At which pressure does Fe2Co2Ni (C2/m) have a density of 8.53 g/cm³, within 0.03 g/cm³? To find out, we run EAM calculations in LAMMPS at several settings. Calculations are available only at 0, 2.5, 5 and 10 GPa, so the answer has to be chosen from among these settings.

The first run, at 10 GPa, gives 9.01 g/cm³. We know that pressure raises the density. With the value so far too high, this tells us to continue with 2.5 GPa, and that run yields 8.65 g/cm³. A linear estimate based on the last two runs gives about 0.0 GPa. The nearest possible setting, 0 GPa, yields 8.51 g/cm³. That is close enough to the target, and the search is complete after three runs.